We seek the biaxial strain in the (0001) plane at which MgCdTe2 (P3m1) has a minimum direct gap of 1.417 eV, to within 0.005 eV, and determine it with PBE+D3(BJ) calculations in GPAW. We are restricted to the settings -1.6, -0.8, 0, +0.8 and +1.6 %, since these are the only ones for which calculations can be run.

The first run, at -1.6 %, gives 1.432 eV. The first run used a setting at one end of the available range, and its value came out too high. Only the settings on one side of it therefore remain, and the next is -0.8 %, which gives 1.430 eV.

The direction was right but the distance too small. The next run, at +0.8 %, gives 1.392 eV. A straight line through the last two points meets the target at about -0.25 %. The nearest available setting, 0 %, yields 1.417 eV. This is close enough to the target, and no further run is needed.